Among 12 crystals of space group P6/mmm, the one with a density of states near the Fermi level of 0.784 states/eV per atom, within 0.030 states/eV per atom, is sought. The density of states near the Fermi level is calculated with PBE in CP2K for one candidate at a time. The geometries are those obtained from an earlier relaxation with PBEsol. Before the search, the mean atomic mass of each candidate is already available, as shown in the following table.

```
candidate  mean atomic mass (u)
LaPt5                       186
LaPd5                       112
LaZn5                        78
YRu3Sn2                     105
LaNi5                        72
LaZn2                        90
TaB2                         68
YGa2                         76
LaCu5                        76
TaMo2B6                      49
LiC6                         11
CeZn2                        90
```

The choice of candidates is guided by earlier results for crystals of space group P6/mmm, in which a higher mean atomic mass mostly goes with a higher density of states near the Fermi level.

The first candidate is LiC6, for which a density of states near the Fermi level of 0.158 states/eV per atom is obtained.

A higher mean atomic mass is sought in the next candidate because the last result lies below the target. This leads to TaB2, with 68 u, which gives 0.332 states/eV per atom.

The last result falls short of the target. A candidate with a higher mean atomic mass is therefore calculated: YRu3Sn2 (105 u), which yields 1.114 states/eV per atom.

A lower mean atomic mass is sought in the next candidate because the last result lies above the target. This leads to LaZn5, with 78 u, which gives 0.379 states/eV per atom.

This result is below the target, so a crystal with a higher mean atomic mass is taken next: LaZn2, whose mean atomic mass is 90 u. It gives 0.800 states/eV per atom.

This is within the tolerance around the target of 0.784 states/eV per atom, so this crystal is the one sought. The search is ended after five runs.